# Finding the biaxial strain in the (010) plane that gives Hf2SiSnO8 (P-1) a target volume per atom

Here we search for the biaxial strain in the (010) plane that brings the volume per atom of Hf2SiSnO8 (P-1) to 11.145 Å³ within 0.010 Å³, using PBEsol in VASP. The available settings are -1, -0.5, 0, +0.5 and +1 %, and no others can be used for a run.

We start at 0 % and obtain 11.081 Å³.
So far the result is too low. We know that stretching a crystal usually gives it more volume, and this tells us which side to move to. The next setting is +0.5 %, and it gives 11.148 Å³.
With this, we are within the tolerance of the target, and no further runs are needed.